# Target strain normal to the plane for TiN (rock salt): a search over biaxial strain in the (001) plane

The aim is to find the biaxial strain in the (001) plane at which TiN (rock salt) has a strain normal to the plane of -0.42 %, to within 0.08 %. I use PBE in Quantum ESPRESSO 7.5. Runs are available at -2, -1, +1 and +2 % and at no other settings.

Run one, at +2 %: -0.79 %. So far the result is too low. Because a crystal that is stretched in a plane usually gets thinner across it, the next run used -1 %. It gives 0.39 %. Drawing a straight line through the last two results puts the target near +1.1 %. At +1 %, the nearest setting, I obtain -0.39 %. That is within the tolerance, so the search ends here.

For reference, I give the full list of runs in the order in which they were carried out.

| strain (%) | normal strain (%) |
|---|---|
| 2 | -0.79 |
| -1 | 0.39 |
| 1 | -0.39 |